A series of PBE+D3(BJ) calculations in the unnamed code was undertaken to establish the pressure at which the volume per atom of WSeS (P-6m2) lies within 0.06 Å³ of 17.46 Å³. The available settings are limited to 0, 1.5, 3 and 4.5 GPa, and calculations at intermediate values are not possible.

The initial run was made at 0 GPa and produced 18.61 Å³. It is established that pressure lowers the volume per atom. Given that the value so far is too high, the next setting to examine is 3 GPa, and its result is 17.75 Å³.

On a straight-line estimate through the last two results, the target lies at about 4.0 GPa. The next run was therefore made at 4.5 GPa, the nearest possible setting, and gave 17.44 Å³. The search is therefore complete, having required three runs in total.